Search among crystals that contain cadmium for a target elastic constant C44

Which of 11 crystals that contain cadmium has an elastic constant C44 of 8.00 GPa, within 1.00 GPa? I calculated the elastic constant C44 with CHGNet 0.3.0 in the chgnet package, one candidate at a time. Values of the volume per atom from earlier calculations are available for all candidates. They are listed here.

| candidate | structure | volume per atom (Å³) |
|---|---|---|
| CdAg | WC type | 19.6 |
| ZnCd3Te4 | P-43m | 34.5 |
| Cd5CoO6 | P3m1 | 16.3 |
| ZnCdCo4O8 | F-43m | 10.4 |
| BaCd2Sb2 | P-3m1 | 33.7 |
| MgCd2CoO4 | R3m | 14.5 |
| CaCdCo4O8 | F-43m | 11.0 |
| CdCoO2 | P4/mmm | 11.8 |
| Ti2CdNiO6 | R3 | 11.2 |
| CdTe | zinc blende | 36.5 |
| ZnCd3Se4 | P-43m | 28.2 |

For crystals that contain cadmium, earlier results indicate that a larger volume per atom mostly goes with a smaller value of elastic constant C44, and I chose the candidates with this in mind.

I started with ZnCd3Se4, which gives 5.13 GPa.

The result lies below the target, so the next candidate was CdAg, with a smaller volume per atom of 19.6 Å³. Its result is 7.98 GPa.

This crystal is the one I was looking for.